This section searches 10 crystals of space group Cmmm for one with a transverse speed of sound of 3.5 km/s to within 0.1 km/s, calculating the transverse speed of sound of each candidate in turn with SevenNet-l3i5 in SevenNet 0.13.0.

The following table gives the mean atomic mass, known beforehand, for every candidate.

```
candidate	mean atomic mass (u)
BaSrHf2O6	67.8
Zr2NbSiO8	36.0
AlCu2Ir	86.6
Pb4TeSe3	149.2
Y3TaO7	50.9
ZrTi2C	49.7
ScNbO4	33.6
LaNi2Pt3	140.3
ZrHf2SnO8	57.9
TiMnGa2	60.6
```

In earlier results for crystals of space group Cmmm, mean atomic mass and transverse speed of sound mostly move in opposite directions, with a higher mean atomic mass corresponding to a lower transverse speed of sound. Candidates are chosen accordingly.

The first candidate is LaNi2Pt3. Its transverse speed of sound comes out as 2.1 km/s.

This is too low, so a crystal with a lower mean atomic mass is next: AlCu2Ir, with a mean atomic mass of 86.6 u. It gives 2.4 km/s.

Since the result falls short of the target, the search turns to ScNbO4, whose mean atomic mass is lower, at 33.6 u. Its result is 4.2 km/s.

A straight line through the last two results puts the target at a mean atomic mass of about 54.2 u. Of the remaining candidates, Y3TaO7 comes nearest (50.9 u). It gives 3.7 km/s.

From the last two results, a linear estimate places the target at a mean atomic mass of about 57.8 u. The candidate nearest to this is ZrHf2SnO8, with a mean atomic mass of 57.9 u. It gives 3.4 km/s.

This meets the target within the tolerance, and the search among the crystals ends here.